### Finding the biaxial strain in the (11-20) plane that sets the in-plane stress of AlGa2As2P (P3m1)

Here the biaxial strain in the (11-20) plane is varied until the in-plane stress of AlGa2As2P (P3m1) lies within 0.30 GPa of 1.50 GPa. Every run uses SCAN and the program VASP. It should be borne in mind that the computations are limited to -1.5, -0.75, +0.75 and +1.5 %.

The opening run is made at -0.75 %, and it returns -1.37 GPa. Our value is too low at this stage. Since more stretching needs more tensile stress, the next setting to try is +0.75 %, and it gives 1.29 GPa. That result is close enough to the target of 1.50 GPa, and the search ends after two runs.